### Pressure as a means of adjusting the mean nearest-neighbour distance of AgPtRu2 (P3m1)

We sought the pressure at which the mean nearest-neighbour distance of AgPtRu2 (P3m1) reaches 2.626 Å, within 0.002 Å, using PBEsol calculations in Quantum ESPRESSO. Calculations are available only at 0, 4, 8 and 12 GPa.

The first run, at 0 GPa, gave 2.652 Å. So far the result is too high. It is known that pressure usually brings the atoms closer together. The search therefore moves to 8 GPa. There the value is 2.632 Å. A linear estimate from the last two runs places the target near 10.4 GPa. We used the nearest available setting, 12 GPa, and obtained 2.623 Å. No available setting meets the tolerance. The results for 8 GPa and 12 GPa, two adjacent settings, lie on either side of 2.626 Å. The better of these is 12 GPa, giving 2.623 Å. Interpolating linearly between them, the target would be reached at about 10.7 GPa.

The runs described in this section are listed below in the order of execution.

| pressure (GPa) | mean nearest-neighbour distance (Å) |
|---|---|
| 0 | 2.652 |
| 8 | 2.632 |
| 12 | 2.623 |